Finding the strain along a shortest lattice vector under uniaxial stress at which BN (single layer) reaches a given minimum direct gap

The aim was to find the strain along a shortest lattice vector under uniaxial stress at which the minimum direct gap of BN (single layer) reached 6.11 eV, within 0.01 eV. Calculations with HSEsol in the unnamed code were used to answer this. The crystal structures had been relaxed with PBE before these calculations. Calculations could be carried out only at -2.4, -1.2, 0, +1.2 and +2.4 %.

A first calculation was made at 0 %. The result was 6.06 eV. Being too low, the first result alone did not indicate which way to move. A second run at -2.4 % gave 6.13 eV.

From the last two runs, a linear estimate placed the target near -1.7 %. The nearest available setting, -1.2 %, gave 6.10 eV. The result lay close enough to the target of 6.11 eV, so the search stopped here.